# Finding the pressure that gives Ti8CN3 (P2/m) a chosen mean nearest-neighbour distance

At which pressure does the mean nearest-neighbour distance of Ti8CN3 (P2/m) reach 2.068 Å, within 0.002 Å? Calculations with r2SCAN in VASP 6.6.1 answer this. Calculations are available only at 0, 3, 6, 9 and 12 GPa.

The first run, at 0 GPa, gives 2.079 Å. The value so far is too high. Since pressure usually brings the atoms closer together, the next setting is 6 GPa, which gives 2.058 Å. By a straight line through the last two points the target lies at about 3.1 GPa. The run at 3 GPa, nearest to it, gives 2.068 Å. The search therefore ends, since the result is within the tolerance.